### Which of the crystals of three elements has the elastic constant C12 we need

To find a crystal with an elastic constant C12 of 76 GPa (within 6 GPa) among 11 crystals of three elements, I ran MACE-MPA-0+D3(BJ) calculations in MACE, one candidate after another.

Here are the volumes per atom of the candidates, as known from previous calculations:

| candidate | structure | volume per atom (Å³) |
|---|---|---|
| TiNiCl6 | R3 | 22.890 |
| BaTiO3 | R3m | 13.109 |
| ScInO3 | R-3c | 12.470 |
| ZnPb3O4 | I4mm | 18.653 |
| InSbSe3 | R3m | 25.549 |
| SnSiO4 | P-3m1 | 22.085 |
| ScAlO3 | R-3 | 10.094 |
| VSnS4 | P3m1 | 19.667 |
| MoSeS | P-3m1 | 19.021 |
| ScAlO3 | P6_3/mmc | 10.396 |
| LuScO3 | R32 | 12.538 |

Past results for crystals of three elements show the volume per atom and elastic constant C12 moving in opposite directions for the most part, with a larger volume per atom generally meaning a lower elastic constant C12. That shaped the order of the search.

First up was LuScO3, at 145 GPa. Being above the target, this pointed towards a larger volume per atom, so I took ZnPb3O4 next, with a volume per atom of 18.653 Å³, and got 18 GPa. Being below the target, this pointed towards a smaller volume per atom, so I took BaTiO3 next, with a volume per atom of 13.109 Å³, and got 75 GPa. So this is the crystal in question, and the search ended after three runs.